## Finding the share of Ge replaced by As that gives Ge7Sn (Amm2) a wanted lattice parameter c

The question is which share of Ge replaced by As gives Ge7Sn (Amm2) a lattice parameter c of 11.95 Å, allowing a deviation of 0.01 Å. I answer it with CP2K 2026.2, at the PBE level. Only the settings 0, 3.57, 7.14 and 14.29 % are open to calculation.

At 3.57 % the result is 11.86 Å.

The value is below the target. A single run does not tell me the direction, so I try 14.29 % next and get 11.95 Å.

The result falls inside the tolerance, and I stop the search at this point.